Ag (fcc): setting the shear modulus by pressure

Calculations in VASP 6.6.1 with PBEsol are used here. They should find the pressure at which Ag (fcc) reaches a shear modulus of 45.35 GPa, within 0.70 GPa. The choice of settings is fixed. Calculations can be done at 0, 3, 6 and 9 GPa, and at no other values.

First try: 0 GPa. This gives 35.65 GPa. Because the first run sat at the end of the range and came out too low, only one side can be searched. 3 GPa is tried next. It yields 39.67 GPa.

Next comes a linear estimate. The last two runs point to about 7.2 GPa. At 6 GPa, the closest setting, the result is 43.53 GPa. That step went the right way, but not far enough. So 9 GPa, further on, comes next. It gives 47.24 GPa. No setting meets the tolerance. The target of 45.35 GPa lies between the results for 6 GPa and 9 GPa, which are neighbours. Neither is close enough. The closest is 6 GPa, with 43.53 GPa. A straight line between the two results reaches the target at about 7.5 GPa.